The mean nearest-neighbour distance of InTe (I4/mcm) as a function of shear strain between [001] and [100]

This exercise finds the shear strain between [001] and [100] giving InTe (I4/mcm) a mean nearest-neighbour distance of 3.0186 Å, within 0.0030 Å. All runs are r2SCAN calculations in VASP 6.6.1. The calculations can be set up for the following settings and no others: 0, +2.25, +4.5 and +6.75 %.

The search begins at 0 %, with a result of 3.0251 Å. The first result, taken at an end of the range, was too high. This leaves only one direction open. Running with +4.5 % gives 3.0110 Å. From the last two runs, a linear estimate gives roughly +2.1 %. The nearest setting is +2.25 %, with a result of 3.0239 Å. No available setting meets the target of 3.0186 Å. It lies between the results for the neighbouring settings +2.25 % and +4.5 %, but both miss the tolerance. The best of the two is +2.25 %, which gives 3.0239 Å. Linear interpolation places the target near +3.2 %.